The question for Nb (bcc) is which pressure gives a mean nearest-neighbour distance of 2.835 Å within 0.003 Å. Runs with PBEsol in ABINIT 10.8.3 settle it. We can run the calculation at 0, 3, 6 and 12 GPa, but not at any other setting.

A first run at 6 GPa yields 2.808 Å.
The current result is too low, and pressure usually brings the atoms closer together. The search accordingly continues with 3 GPa and obtains 2.822 Å.
The straight line through the last two results meets the target at roughly 0.2 GPa. Running at the nearest setting, 0 GPa, gives 2.836 Å.
That meets the target of 2.835 Å within the tolerance. The search ends after three runs.